Determination of the share of S replaced by Se at which WMoS4 (single layer) attains a specified mean nearest-neighbour distance

This record addresses the following question: at which share of S replaced by Se does the mean nearest-neighbour distance of WMoS4 (single layer) reach 2.429 Å, within 0.007 Å? The answer is determined by calculations with Stillinger-Weber in LAMMPS 22 Jul 2025. Calculations are available only at the following settings: 0, 25, 50, 75 and 100 %.

Starting at 25 %, the value obtained is 2.405 Å. As the result falls short of the target and its dependence is not yet known, a further run is made at 75 %. It gives 2.461 Å. On a straight line through the last two results, the target lies at approximately 46 %. At 50 %, the closest available setting, the value is 2.433 Å. With this result the target of 2.429 Å is met within the tolerance, and the search ends.